Using VASP with r2SCAN+D4, we calculate the ionisation energy of 14 films that contain oxygen one by one until one comes to 6.8 eV, within 0.2 eV. The crystal structures had been relaxed with r2SCAN before these calculations.

Known values of the band gap, from earlier calculations, are as follows:

```
candidate        crystal structure    film  band gap (eV)
BaMgC2O6(11-20)               R-3m  10.1 Å            4.4
LiInSi2O6(001)                C2/c   7.6 Å            2.1
SrSO3(010)                  P2_1/m  10.5 Å            4.5
SiO2(110)                   rutile  14.8 Å            4.7
Si2N2O(010)                 Cmc2_1  11.1 Å            3.7
MgSb2O6(100)              P4_2/mnm   7.0 Å            2.4
MgO(110)                 rock salt  19.3 Å            2.7
LaCO(010)                     C2/m   7.9 Å            3.2
Li2SiO3(110)                Cmc2_1  13.7 Å            5.1
BaCeO3(001)                   Pnma  12.4 Å            2.3
NaHO(010)                   P2_1/m  10.1 Å            3.3
LaSO(110)                     Cmce  10.7 Å            2.2
Bi2TeO2(101)                I4/mmm  11.4 Å            0.8
Cs2O(11-20)                   R-3m   4.1 Å            1.0
```

The choice is guided by earlier results for films that contain oxygen: where the band gap is larger, the ionisation energy is mostly higher as well. The first candidate is LaSO(110), and its ionisation energy comes out as 3.8 eV. The result falls short of the target. We move to a larger band gap and take BaMgC2O6(11-20) (4.4 eV), which yields 6.9 eV. This is within the tolerance, so this crystal is the one sought.